Search over 11 crystals that contain copper. Target formation energy: -1.254 eV/atom within 0.050 eV/atom. Each candidate is a separate AM05 calculation in SIESTA.

Each candidate's mean atomic mass is known in advance:

```
candidate             mean atomic mass (u)
Cu2Te (antifluorite)                  84.9
NaCu4S4 (P-3m1)                       45.0
TiNb2NiCu6 (P4mm)                     67.4
CaCu2S2 (I4/mmm)                      46.3
In2Cu3Ag3 (Pmm2)                      93.0
SrCu2S2 (I4/mmm)                      55.8
Cu3Ag3Bi2 (Pmm2)                     116.5
CsLi2CuO2 (I4/mmm)                    40.4
ZnCdCu2O4 (P4/mmm)                    46.1
BaCu2S2 (I4/mmm)                      65.7
CuAg2TeS3Cl (Cm)                      67.3
```

The search relies on earlier results for crystals that contain copper. In these, the formation energy is mostly higher where the mean atomic mass is higher. Candidate 1 is In2Cu3Ag3. The calculated formation energy is 0.048 eV/atom. That is too high. Next comes a crystal with a lower mean atomic mass: CsLi2CuO2, at 40.4 u. It gives -1.240 eV/atom. This crystal fits. The search is complete after two runs.